We search 12 crystals of space group Imm2 for an isotopically pure lattice thermal conductivity at 300 K of 25.47 W/(m K), within 1.00 W/(m K), calculating one candidate at a time with PET-OMat-S in UPET 0.3.1. For each candidate, the table gives the known mean atomic mass.

| candidate | mean atomic mass (u) |
|---|---|
| SiGe5 | 65 |
| Ga2InN3 | 49 |
| Ga3P2N | 48 |
| Al2Ga3As5 | 64 |
| AlGa2Sb2As | 81 |
| Ga2InSb3 | 103 |
| Ga2InP3 | 58 |
| Al3AsPN | 33 |
| Ga3Sb2P | 81 |
| Ga2Se2S | 66 |
| Ga2InAs3 | 80 |
| Al3Sb2P | 59 |

Earlier results for crystals of space group Imm2 show that those with a higher mean atomic mass mostly have a lower isotopically pure lattice thermal conductivity at 300 K. We use this to guide the choice.

We start with AlGa2Sb2As, whose isotopically pure lattice thermal conductivity at 300 K comes out at 20.81 W/(m K).

The value is too low. Next comes Ga2InAs3, whose mean atomic mass of 80 u is lower, and it gives 15.00 W/(m K).

The value for Ga2InAs3 departs from the target, against expectation. We keep in mind that the mean atomic mass is only a guide, and go on. Since the value lies below the target, we move to a lower mean atomic mass and take Ga2Se2S, at 66 u. It yields 7.63 W/(m K).

Against the rule of thumb, Ga2Se2S leaves us further from the target, which shows the limits of the mean atomic mass as a guide. We need a higher value, so we choose Ga2InN3, with a lower mean atomic mass of 49 u. Its result is 78.68 W/(m K).

The last two results, on a straight line, place the target at a mean atomic mass near 62 u. Al2Ga3As5 lies closest with 64 u and gives 25.63 W/(m K).

This is the crystal we are looking for, so the search stops here.